**Screening point defects in crystals that contain arsenic for a chosen value of the change in volume per atom**

Using PBE in VASP, we calculate the change in volume per atom of 17 point defects in crystals that contain arsenic one at a time until one comes to -1.297 %, within 0.200 %.

The distance to the site's neighbours of each candidate is known from earlier calculations and is listed below.

| candidate | crystal structure | defect | mean distance to neighbours (Å) |
|---|---|---|---|
| Ga3Sb2As | P3m1 | Mg-doped, cell of 24 atoms | 2.707 |
| Al7Sb3As4 | R3m | Se-doped, cell of 42 atoms | 2.588 |
| Mg2CdAs2 | P-4m2 | 8.33% Ag | 3.116 |
| Ga2In3AsP4 | R3m | Si-doped, cell of 30 atoms | 2.495 |
| Al2AsP | P-3m1 | Ge-doped, cell of 48 atoms | 2.687 |
| Al8Sb3As2P3 | P3m1 | Sn-doped, cell of 48 atoms | 2.619 |
| Al3In2SbAs4 | R3m | Te-doped, cell of 30 atoms | 2.795 |
| GaAlAs2 | P3m1 | Sn-doped, cell of 36 atoms | 2.639 |
| Tl3AsSe3 | R3m | I-doped, cell of 28 atoms | 3.453 |
| Ga2In2SbAs3 | Amm2 | 12.5% Pb | 2.831 |
| CaNi2As2 | I4/mmm | P-doped, cell of 25 atoms | 2.279 |
| Mg2CuAgAs2 | P-4m2 | Pb-doped, cell of 24 atoms | 2.917 |
| Al2Ga4SbAs5 | P3m1 | Ge-doped, cell of 36 atoms | 2.461 |
| CrNiAs | P-62m | Zn-doped, cell of 27 atoms | 2.476 |
| Al3Ga3SbAs5 | P3m1 | P-doped, cell of 36 atoms | 2.427 |
| Na4AsBr | I4/mmm | Te-doped, cell of 24 atoms | 3.090 |
| In2SbAs | P-4m2 | Al-doped, cell of 32 atoms | 2.624 |

The choice is guided by what earlier results show for point defects in crystals that contain arsenic, namely that a larger distance to the site's neighbours mostly comes with a larger change in volume per atom.

We start with Te-doped Al3In2SbAs4, whose change in volume per atom comes out as 2.643 %. The result lies above the target. We therefore move to P-doped Al3Ga3SbAs5, with a smaller distance to the site's neighbours of 2.427 Å, and obtain -0.708 %. A straight line through the last two results puts the target at a distance to the site's neighbours of about 2.362 Å. Of the candidates left, P-doped CaNi2As2 comes nearest (2.279 Å), and it gives -1.348 %. That matches -1.297 % within the tolerance, so this crystal is the one sought, found after three runs.